NiSi2 (fluorite): which strain along [001] under uniaxial stress gives a Fermi velocity of 6.646 ×10⁵ m/s, to within 0.010 ×10⁵ m/s? Calculations with RPBE in Quantum ESPRESSO should answer this. Possible settings for the runs: -4.5, -3, -1.5 and 0 % only.

First run at −1.5 %: 6.785 ×10⁵ m/s. Result above target, direction not yet known. A further run at −4.5 % gives 6.647 ×10⁵ m/s. This is close enough to 6.646 ×10⁵ m/s, so the search ends here, after two runs.